### BeTe (NiAs type): the pressure required for a given volume per atom

The pressure at which the volume per atom of BeTe (NiAs type) reaches 17.5 Å³, within 0.2 Å³, was determined by calculations with PBEsol in Quantum ESPRESSO. The answer has to be looked for among 0, 5, 10 and 20 GPa, since runs are possible at these settings only.

The first run, at 0 GPa, gave 18.7 Å³. Because the result so far was too high and pressure lowers the volume per atom, 10 GPa was chosen next. It gave 16.8 Å³. A linear estimate from the last two runs puts the target at about 6.3 GPa, so the nearest setting available, 5 GPa, was used next. It gave 17.6 Å³. This agrees with the target of 17.5 Å³ within the tolerance. In total, three runs were made.

All runs described above are listed below in the order in which they were made.

```
pressure (GPa)  volume per atom (Å³)
0                               18.7
10                              16.8
5                               17.6
```